A minimum direct gap of 1.489 eV, with a tolerance of 0.100 eV, is to be found among 10 crystals that contain iodine. Each candidate is calculated separately with r2SCAN+D4 in the unnamed plane-wave code. Values of formation energy known from earlier calculations are listed below for each candidate:

| candidate | formation energy (eV/atom) |
|---|---|
| AgBiSbI (R3m) | -0.200 |
| K3SI (R3) | -1.436 |
| Bi2SI2O (P-4m2) | -0.724 |
| InCuI4 (P2/m) | -0.643 |
| Na3SI (Pm-3m) | -1.388 |
| Li3SI (R3) | -1.485 |
| RbLiIBr (R3m) | -1.786 |
| AgBiAsI (R3m) | -0.199 |
| AgBiPI (R3m) | -0.139 |
| HgH4C3I2N (P-1) | -0.229 |

For crystals that contain iodine, earlier results show that a higher formation energy mostly goes with a smaller minimum direct gap. This was used to guide the choice.

InCuI4 was calculated first and gives 0.429 eV. Too low a value is obtained, so the search moves to a lower formation energy. Na3SI, at -1.388 eV/atom, gives 3.167 eV. Too high a value is obtained, so the search moves to a higher formation energy. Bi2SI2O, at -0.724 eV/atom, gives 1.876 eV. No crystal meeting the criterion was identified in three runs. The required formation energy is estimated to lie between -0.724 eV/atom and -0.643 eV/atom, judging from the results obtained and the rule followed in the search. None of the candidates not yet computed has a value in that range. The best result was recorded for Bi2SI2O: 1.876 eV.